Here is how I searched 8 crystals of space group P3m1 for a bulk modulus of 69.91 GPa, within 3.00 GPa. The runs used HSE06 in VASP, one candidate at a time.

These are the volumes per atom from earlier calculations, one per candidate.

```
candidate  volume per atom (Å³)
CaMg2AsP                  22.39
MgZnS2                    21.30
AlAgS2                    18.35
AgGaS2                    18.94
Cd2SeS                    27.24
MgZnO2                    11.92
SrMg2AsP                  24.02
YBiO3                     14.47
```

Earlier results for crystals of space group P3m1 show that those with a larger volume per atom mostly have a lower bulk modulus. I used that to pick the next candidate.

The first run was for AgGaS2. It gave a bulk modulus of 78.31 GPa.

Too high. Next was MgZnS2, with a larger volume per atom of 21.30 Å³. The result was 68.10 GPa.

This one fits, so I stopped here.